At which biaxial strain in the (100) plane does the volume per atom of HfTiC2 (C2/m) come to 11.680 Å³, within 0.030 Å³? Calculations with PBEsol, run in VASP, are used to find out. Runs can be carried out at 0, +1.2, +2.4 and +3.6 %, and nowhere in between.

The initial calculation, at 0 %, returns 11.119 Å³. At this stage the result is too low. It is known that stretching a crystal usually gives it more volume, so the search moved to +1.2 %, which gave 11.305 Å³. A linear estimate from the last two runs puts the target at roughly +3.6 %. The closest setting available is +3.6 %, and it gives 11.676 Å³. This lies within the tolerance, so the search ends here.